### The density of Si3GeO8 (C2) as a function of strain along [010] under uniaxial stress

The goal is a density of 2.77 g/cm³ for Si3GeO8 (C2), with a tolerance of 0.01 g/cm³. We vary the strain along [010] under uniaxial stress and calculate each case with rigid-ion Morse in LAMMPS 22 Jul 2025. Not every setting can be computed. The runs are limited to -1.6, -0.8, 0, +0.8 and +1.6 %.

We start at 0 %. The result is 2.72 g/cm³. Here the result is too low. Since stretching a crystal usually lowers its density, we can tell where to look rather than guess. The next run uses -0.8 %, and it yields 2.75 g/cm³. Drawing a straight line through the last two results, we expect the target near -1.33 %. We run at -1.6 %, the closest setting available, and obtain 2.77 g/cm³. That value is near enough to the target, so we stop after three runs.